For Sn3PbO8 (Cmmm), I look for the share of Sn replaced by Zr that brings the mean nearest-neighbour distance to 2.083 Å, with a tolerance of 0.001 Å. Each run is a PBEsol calculation in VASP. I can only run the calculation at the following settings: 0, 33.3, 66.7 and 100 %.

I start with a run at 66.7 % and obtain 2.088 Å.

The value is too high. With only one run I cannot tell in which direction to move, so I try 33.3 % next and obtain 2.083 Å.

This result lies within the tolerance of the target value, so no further run is needed.